Looking through single layers for a given electron affinity

Among 11 single layers, one is sought whose electron affinity is 3.79 eV within 0.05 eV. Calculations with vdW-DF-C09 in SIESTA 5.4.2 are run on one candidate after another. Relaxation of the structures was done separately, with PBE+D3(BJ). We have the band gap for all candidates from earlier calculations. They are listed here.

| candidate | band gap (eV) |
|---|---|
| MnReS4 | 1.0 |
| MgZnI4 | 2.2 |
| WMoSe4 | 1.6 |
| CdGeI4 | 2.0 |
| NiPtO4 | 0.6 |
| HfSnSe4 | 0.6 |
| MnBi2Te4 | 0.7 |
| WMoS4 | 1.8 |
| Bi2Te3 | 1.1 |
| HfNCl | 2.2 |
| Zr2Hf3S10 | 1.0 |

Among single layers, a larger band gap has mostly gone with a smaller electron affinity in earlier results. That guides the choice here.

For HfSnSe4, the first candidate, the calculation gives 5.29 eV. That is above the target. A crystal with a larger band gap should help, so WMoSe4 (1.6 eV) is next, giving 3.82 eV. WMoSe4 meets the target with 3.82 eV, after two runs.